### Ionisation energy as a selection criterion for films that contain titanium

Candidates are drawn from 8 films that contain titanium, and for each in turn the ionisation energy is calculated with LAK in VASP. The aim is a value of 8.501 eV, within 0.080 eV. All structures used here had first been relaxed with PBEsol.

Earlier calculations give the band gap of every candidate, as set out in the following table.

\begin{tabular}{lrrr}
\hline
candidate & crystal structure & film & band gap (eV) \\
\hline
TiO2(10-11) & P6\_222 & 3.9 Å & 3.11 \\
TiC(110) & zinc blende & 8.3 Å & 0.35 \\
TiGe2O6(001) & C2 & 5.8 Å & 3.19 \\
Ti5Se2O8(001) & – & 12 Å, Se at the surface & 0.77 \\
ZrTiO4(010) & P2/c & 5.1 Å & 4.30 \\
TiSiO4(110) & Imm2 & 9.7 Å & 1.00 \\
Ti2SeO3(101) & – & 10 Å, Se at the surface & 1.26 \\
MgTiBi2O6(11-20) & R-3 & 11.3 Å & 2.40 \\
\hline
\end{tabular}

In earlier results for films that contain titanium, those with a larger band gap have mostly shown a higher ionisation energy. The search makes use of this. The first candidate is Ti5Se2O8(001), with an ionisation energy of 6.406 eV. The result falls short of the target. The next candidate is therefore TiO2(10-11), whose band gap is larger at 3.11 eV, and it yields 7.827 eV. Drawing a straight line through the two latest results gives a band gap of roughly 4.22 eV. ZrTiO4(010), with 4.30 eV, is nearest among those remaining and returns 8.489 eV. That result is within the tolerance, and this crystal is therefore the one sought.